## Reaching a target band gap for AlInAsP (Pmm2) by adjusting the pressure

In this example we search for a value of the pressure. At that value, the band gap of AlInAsP (Pmm2) should be 0.892 eV, give or take 0.009 eV. We use PBEsol in Elk for every run. The crystal structures were relaxed before these calculations. This was done with another method, PBE. Keep in mind that only a few settings are available. They are 0, 0.5, 1 and 2 GPa.

At 0 GPa, the first calculation yields 0.806 eV.

A result that is too low at the outermost setting leaves only one direction open. The subsequent run therefore used 0.5 GPa, for which the value was 0.852 eV.

From the last two runs, a linear estimate gives about 0.93 GPa. The nearest available setting is 1 GPa. It yields 0.896 eV.

This is within the tolerance. So the search stops here.

Let us gather all the runs in one place. The table below shows them in the order they were made.

| pressure (GPa) | band gap (eV) |
|---|---|
| 0 | 0.806 |
| 0.5 | 0.852 |
| 1 | 0.896 |